At which share of Se replaced by Te does the volume per atom of W3MoSe3S5 (Pm) reach 19.69 Å³, within 0.10 Å³? rev-vdW-DF2 calculations in VASP 6.6.1 answer this. Only 0, 33.3, 66.7 and 100 % are available as settings for the runs.

The run at 66.7 % comes first and returns 20.39 Å³. The value is too high, and with only one run the direction is open, so a second run is made at 0 %. Result: 19.03 Å³. The linear estimate from the last two runs is about 32 %, so the next run is at 33.3 %, the closest available setting: 19.74 Å³. The result is close enough to 19.69 Å³, and the search ends here.

Table of the runs described above, in the order made:

```
share replaced (%)  volume per atom (Å³)
66.7                               20.39
0                                  19.03
33.3                               19.74
```